The aim of this series is to determine at which shear strain ε_xy the energy above the undeformed crystal of InSb (zinc blende) reaches 1.0 meV/atom, within 0.2 meV/atom. Calculations with LDA in the unnamed plane-wave code are used to answer this. The available settings are limited to +0.29, +0.57, +0.86, +1.14, +1.43, +1.71 and +2 %, and calculations at intermediate values are not possible.

The initial run was made at +1.14 % and produced 1.6 meV/atom. The value obtained so far is too high. Since the energy rises as the crystal is deformed further, the next run was made at +0.86 %, which gives 0.9 meV/atom. The search is therefore complete, having required two runs in total.